## Selecting one of the crystals of space group R-3m by band gap

This section searches 9 crystals of space group R-3m for one with a band gap of 1.99 eV within 0.10 eV. Each candidate's band gap is calculated in turn with DD-r2SCANH, using VASP 6.6.1. Structural relaxation was carried out separately, with r2SCAN, before the present calculations were run.

The mean atomic mass is already known for every candidate and is listed below.

```
candidate  mean atomic mass (u)
ZnCN2                        26
ScAuS2                       77
CdCN2                        38
Al2CO                        20
InAuS2                       94
Sn2SeS3                      69
Al4C3                        21
AlAuS2                       72
GaAuS2                       83
```

Previous results show a tendency, within crystals of space group R-3m, for a higher mean atomic mass to go with a smaller band gap. This informs the order in which candidates are examined.

A first calculation, for Al2CO, returns 2.24 eV. This is too high, so a crystal with a higher mean atomic mass comes next: ZnCN2, whose mean atomic mass is 26 u. It gives 4.26 eV. Contrary to expectation, ZnCN2 takes the value further from the target, which shows that the mean atomic mass does not determine everything. The search goes on. With the value above the target, a candidate with a higher mean atomic mass is needed, and InAuS2 (94 u) gives 2.03 eV. With this the search is complete after three runs: this is the crystal required.